Strain along the line at right angles to a shortest lattice vector under uniaxial stress as a control on the mean nearest-neighbour distance of HfTiTe2Se2 (single layer)

The aim here is to find the strain along the line at right angles to a shortest lattice vector under uniaxial stress at which HfTiTe2Se2 (single layer) attains a mean nearest-neighbour distance of 2.6760 Å, to within 0.0009 Å. The mean nearest-neighbour distance is computed with PBE in Quantum ESPRESSO 7.5. It should be kept in mind that the calculations were restricted to -1.2, 0, +1.2 and +2.4 %.

Starting at 0 %, the result is 2.6778 Å. The current value is too high, and the physics offers a clear guide here: stretching a crystal usually moves its atoms apart. Following this, the search turns to -1.2 %, where the value is 2.6735 Å. Between the adjacent settings -1.2 % and 0 %, the results enclose the target of 2.6760 Å, but each lies outside the tolerance, so no setting qualifies. The closest result, 2.6778 Å, comes from 0 %. A linear estimate puts the crossing at about -0.5 %.